To pin down the biaxial strain in the (10-10) plane at which GaCuO2 (R-3m) had a band gap of 1.07 eV, within 0.01 eV, a series of LDA runs was made in SIESTA 5.4.2. Only a fixed set of settings was available for the simulations: -0.5, 0, +0.5 and +1 %.

A first calculation at 0 % yielded 1.13 eV. The first value was too high. Without knowing which way to move, we ran a second calculation at -0.5 %, which gave 1.18 eV. The last two runs, joined by a straight line, pointed to roughly +0.60 %. At +0.5 %, the closest setting on offer, the result was 1.07 eV. This matched 1.07 eV closely enough, and the search was complete.